At which biaxial strain in the (0001) plane does the volume per atom of TiSnSeS3 (P3m1) reach 21.760 Å³, within 0.030 Å³? Runs with PBE+D3(BJ) in the unnamed plane-wave code answer this. The available settings are 0, +0.8, +1.6 and +2.4 %. No other setting can be run.

First, +0.8 %: the run gives 21.361 Å³. It is known that stretching a crystal usually gives it more volume. Because the current value is too low, the next run used +2.4 % and obtained 21.773 Å³.

Since the result is within the tolerance, the search ends. Exactly 21.760 Å³ would fall near +2.350 %, interpolated from the runs.